The aim is to identify which of 11 single layers that contain selenium has an in-plane Young's modulus of 16.41 N/m, within 0.90 N/m. The in-plane Young's modulus is calculated for one candidate at a time, using PET-OMAD-S in UPET 0.3.1.

Earlier calculations provide the mean nearest-neighbour distance for every candidate, as summarised in the following table.

| candidate | mean nearest-neighbour distance (Å) |
|---|---|
| CdSnTeSe | 2.695 |
| GaTlSeS | 2.528 |
| Ga3InTe2SeS | 2.497 |
| Ga3In3Te3SeS2 | 2.575 |
| Ga4Te2SeS | 2.459 |
| Ga6Te2SeS3 | 2.438 |
| Zr3SeS5 | 2.553 |
| Ga3In3Te2SeS3 | 2.528 |
| Hf3SeS5 | 2.537 |
| In2SeS | 2.583 |
| Ti3SeS5 | 2.404 |

For single layers that contain selenium, previous results indicate that the in-plane Young's modulus is mostly lower where the mean nearest-neighbour distance is larger. The next candidate is chosen on this basis. For In2SeS, the first crystal considered, the calculation gives 48.17 N/m. The target has been exceeded, which calls for a larger mean nearest-neighbour distance. The next candidate is CdSnTeSe, with 2.695 Å, and the result is 16.76 N/m. This is the crystal that was sought, and the search concludes here.